# A search among crystals of space group Pnma for a given maximum atomic spin moment

This search goes through 14 crystals of space group Pnma to find one with a maximum atomic spin moment of 3.08 μB within 0.20 μB. The calculations use PBE+U in VASP 6.6.1, one crystal at a time.

The table below gives the volume per atom of the candidates, as obtained in earlier calculations.

| candidate | volume per atom (Å³) |
|---|---|
| RbNa2FeO3 | 15.96 |
| LiNiCuO2 | 10.49 |
| BaFeSiO4 | 15.09 |
| SrVGeO4 | 14.94 |
| MnSeO4 | 14.25 |
| CoBiO3 | 12.07 |
| CrInO3 | 11.04 |
| FeCuAsO4 | 12.48 |
| Mn2AlO3F | 13.22 |
| BaEuSi4 | 26.78 |
| MnCuSbO4 | 13.78 |
| GdRuSn | 22.20 |
| NaNiF3 | 11.77 |
| CsCrSiO4 | 18.63 |

Earlier results for crystals of space group Pnma show that those with a larger volume per atom mostly have a larger maximum atomic spin moment. This guides the choice of the next candidate. We start with MnCuSbO4, which gives 4.63 μB. This is too high, so a crystal with a smaller volume per atom is next: LiNiCuO2, whose volume per atom is 10.49 Å³. It gives 1.26 μB. A straight line through the last two results places the target at a volume per atom of about 12.27 Å³. The closest remaining candidate is CoBiO3 (12.07 Å³), which gives 2.95 μB. This crystal is the one sought, and the search ends with three runs in total.